Calculations with PBEsol in Quantum ESPRESSO are carried out at several settings of pressure in order to determine where the volume per atom of CsPbHCO3 (P-6m2) reaches 16.20 Å³, within 0.08 Å³. Runs can be carried out at 0, 1.5, 3 and 4.5 GPa only.

A first calculation is carried out at 0 GPa. It gives 17.46 Å³. The present value is too high. As pressure lowers the volume per atom, the appropriate next setting is 3 GPa. The calculation at this setting gives 16.42 Å³.

Moving in the same direction as before, the next run is made at 4.5 GPa. It gives 16.02 Å³. The target of 16.20 Å³ lies between the results for 3 GPa and 4.5 GPa, which are neighbouring settings, but neither result is within the tolerance. The closer of the two is 4.5 GPa, with 16.02 Å³. Linear interpolation between the two results places the target at about 3.8 GPa.